At what pressure does the minimum direct gap of Sr2H2BrCl (P4mm) reach 3.7 eV, within 0.1 eV? We answer this with PBEsol calculations in Quantum ESPRESSO 7.5. Pick from 0, 4, 8, 12 and 16 GPa. Those are the only settings we can run.

The first run, at 8 GPa, gives 3.1 eV. The result is too low. To see which way to go, we need a second run. At 12 GPa we get 2.8 eV.

Using a straight line through the last two runs, we expect the target near 0.0 GPa. The closest setting is 0 GPa, and it gives 3.7 eV. Good, that is within the tolerance. No more runs are needed.